For Cd4HgTe3Se2 (Imm2), the strain normal to the plane depends on the biaxial strain in the (100) plane. Runs with PET-OMat-S+D3(BJ) in UPET 0.3.1 are used to find where it equals -1.0 %, within 0.1 %. The settings open to calculation are -1, -0.5, +0.5 and +1 %.

Starting at -1 %, we obtain 1.0 %.

The value so far is too high. It is known that a crystal that is stretched in a plane usually gets thinner across it. The next setting is therefore +0.5 %, on the side this points to. It gives -0.5 %.

By a linear estimate, the target lies at about +1.00 %. The closest setting we can use is +1 %, which gives -1.0 %.

This value is close enough to the target of -1.0 %. No further run is needed.